## A crystal with a chosen volume per atom among crystals of space group I-4m2

I ask which of 9 crystals of space group I-4m2 has a volume per atom of 23.85 Å³, within 0.50 Å³, and calculate the volume per atom for one candidate at a time with PET-OMAD-S in UPET 0.3.1.

Known beforehand is the mean atomic mass of each candidate. It is listed here.

\begin{tabular}{lr}
\hline
candidate & mean atomic mass (u) \\
\hline
Zn5Se4S & 67.5 \\
Hg5Se4S & 135.1 \\
Mg4CdS5 & 37.0 \\
AlB2AsP2 & 30.9 \\
Cd5Se4S & 91.0 \\
Zr2TiMoN4 & 47.8 \\
LaPdRuSn2 & 116.8 \\
RbCd2AsS & 83.5 \\
Ga2InAs2P & 72.5 \\
\hline
\end{tabular}

The choice is guided by a trend seen earlier for crystals of space group I-4m2. Where the mean atomic mass is higher, the volume per atom is mostly larger as well.

1. A first calculation, for Cd5Se4S, gives a volume per atom of 27.43 Å³.
2. The value exceeds the target. Next comes Zn5Se4S, with a lower mean atomic mass of 67.5 u, and it gives 21.71 Å³.
3. On a straight line through the last two results the target lies at a mean atomic mass of about 76.3 u, so I go to Ga2InAs2P, which comes nearest among the rest at 72.5 u. It yields 23.53 Å³.

This crystal meets the target of 23.85 Å³, so the search ends here.